We search 11 crystals that contain barium for one with an electronic permittivity of 6.6 to within 0.1. Candidates are calculated one after another using LDA in VASP.

Values of the minimum direct gap are already available for all candidates from earlier calculations and are summarized in the following table.

```
candidate       structure  minimum direct gap (eV)
Ba2TiSnO6           Fm-3m                      3.2
BaS              P6_3/mmc                      2.4
BaTe            rock salt                      1.7
BaNaZrTaO6          F-43m                      2.6
BaClF        half-Heusler                      5.8
Ba2ScGaO4F2        I4/mmm                      3.5
Ba2ZrPbO6          P4/mmm                      2.0
BaSe            rock salt                      1.9
Ba2ZrSnO6           Fm-3m                      4.4
Ba2CaWO6             I4/m                      2.9
BaTiO3                R3m                      2.3
```

Among crystals that contain barium, a larger minimum direct gap has mostly gone together with a lower electronic permittivity in earlier results, and the choice of candidates is guided by this. Starting with Ba2ScGaO4F2, we obtain an electronic permittivity of 4.1. With the result below the target, we continue with BaTe, whose minimum direct gap is smaller at 1.7 eV. It gives 6.6. With this result, the crystal sought has been found, after two runs in total.